### Finding the pressure that gives Y2CdS4 (spinel) a chosen mean nearest-neighbour distance

At which pressure does the mean nearest-neighbour distance of Y2CdS4 (spinel) reach 2.5514 Å, within 0.0010 Å? Calculations with LDA in CP2K answer this. Calculations are available only at the following settings: 0, 0.5, 1 and 1.5 GPa.

The search begins at 0 GPa, where the result is 2.5712 Å.
The value so far is too high. Since pressure usually brings the atoms closer together, the next setting should lie on the side this indicates, so we try 1 GPa. It gives 2.5579 Å.
A straight line through the last two runs reaches the target at about 1.49 GPa. The nearest available setting is 1.5 GPa, which gives 2.5515 Å.
The search therefore ends after three runs, since the result is within the tolerance.

All the runs discussed so far appear in the table below, listed in the order they were done.

| pressure (GPa) | mean nearest-neighbour distance (Å) |
|---|---|
| 0 | 2.5712 |
| 1 | 2.5579 |
| 1.5 | 2.5515 |